Runs with PBE0@PBE in GPAW are used to find the pressure that brings the band gap of AlIn3B2N6 (Cm) to 2.40 eV, within 0.01 eV. The structures were relaxed beforehand with r2SCAN. The choice is limited to 0, 2.5, 5 and 10 GPa, since runs are possible only there.

A first run at 2.5 GPa yields 2.44 eV. This is too high, and one run does not show which way to go, so a second run follows at 5 GPa. It gives 2.47 eV. The last two runs, joined by a straight line, point to about -0.8 GPa. At 0 GPa, the nearest available setting, the value is 2.40 eV. That lies close enough to the target of 2.40 eV, and the search stops here.

For reference, the runs are listed below in the order they were made.

| pressure (GPa) | band gap (eV) |
|---|---|
| 2.5 | 2.44 |
| 5 | 2.47 |
| 0 | 2.40 |